**Poisson's ratio of InAs (zinc blende) as a function of share of In replaced by Ga**

r2SCAN calculations in GPAW locate the share of In replaced by Ga that gives InAs (zinc blende) a Poisson's ratio of 0.2775, within 0.0010. The available runs cover 0, 25, 50 and 75 % and no settings in between.

A first calculation at 25 % returns 0.2752.

That is too low, and one run does not show which way to go, so the second run uses 50 %. It gives 0.2663.

The change goes the wrong way. The next run, at 0 % on the other side, gives 0.2812.

No setting meets the tolerance. The target of 0.2775 lies between the results for the neighbouring settings 0 % and 25 %, but neither result comes close enough. The nearer one is 25 %, with 0.2752, and a straight line between the two results reaches the target at about 15 %.